**Finding the pressure that gives HfTi2NbO8 (Cmm2) the wanted lattice parameter c**

The goal is a lattice parameter c of 6.0481 Å for HfTi2NbO8 (Cmm2), within 0.0030 Å. We change the pressure and calculate the lattice parameter c with PBEsol, using VASP. Pick the setting from this list: 0, 2.5, 5 and 10 GPa. Other values cannot be run.

The first run is at 0 GPa. It gives 6.0794 Å. With 2.5 GPa we get 6.0643 Å. We chose this setting because the last value was too high and pressure usually shortens the lattice parameters. A straight line through the last two points crosses the target near 5.2 GPa. The closest setting we can run is 5 GPa. It gives 6.0495 Å. The result is within the tolerance. The search is done.